Search among crystals of space group R3m that contain arsenic for a given transverse speed of sound

Goal: find which of 12 crystals of space group R3m that contain arsenic has a transverse speed of sound of 4.3 km/s, within 0.1 km/s. The transverse speed of sound is calculated for one candidate at a time with r2SCAN in VASP 6.6.1. Known volume per atom of the candidates, taken from earlier calculations:

```
candidate   volume per atom (Å³)
Al3GaSbAs3                 24.40
Al3GaBiAs3                 24.96
Al3GaAs3P                  22.22
K4CdAsP                    37.25
GaCdAsSe                   25.52
Al2SbAs                    26.12
AlCdAsSe                   25.41
InCdAsTe                   31.68
In2SbAs                    31.85
B2SbAs                     15.95
AlGa3SbAs3                 24.29
Al2AsP                     21.64
```

Among crystals of space group R3m that contain arsenic, a larger volume per atom has mostly gone with a lower transverse speed of sound in earlier results, so that guides which candidate to try.

1. Al3GaAs3P is calculated first and gives 3.5 km/s.
2. To raise the result, the next crystal has a smaller volume per atom: B2SbAs, at 15.95 Å³. Its calculation gives 4.3 km/s.

That matches the target of 4.3 km/s within the tolerance. Search done after two runs.